Search for a target work function among films that contain silicon

Calculations with PBE in VASP are used to identify, among 9 films that contain silicon, a crystal with a work function of 4.689 eV, within 0.050 eV. Candidates are taken one at a time. For each candidate, the mean nearest-neighbour distance has been determined in earlier calculations:

```
candidate,crystal structure,film,mean nearest-neighbour distance (Å)
PdPtSiGe(100),Pmn2_1,3.6 Å,2.4421
WSiC2(11-20),P6_3mc,4.7 Å,1.8815
TiNiSi(001),P4/nmm,12.4 Å,2.4489
Co2Si(010),Pnma,7.4 Å,2.3064
LaSi2(100),I4_1/amd,6.5 Å,2.5996
CaNi2Si2(100),I4/mmm,6.0 Å,2.4046
CoNiRuSi6(100),Imm2,5.7 Å,2.3318
NiPdSi(110),half-Heusler,5.9 Å,2.3464
CoNiSiGe(010),Pmc2_1,17.8 Å,2.2949
```

Among films that contain silicon, earlier calculations indicate that those with a larger mean nearest-neighbour distance generally have a smaller work function, and the selection was made on this basis.

CoNiRuSi6(100) is calculated first and gives 4.807 eV. To lower the result, a candidate with a larger mean nearest-neighbour distance is selected: NiPdSi(110) (2.3464 Å), giving 4.662 eV. This crystal is therefore the one sought.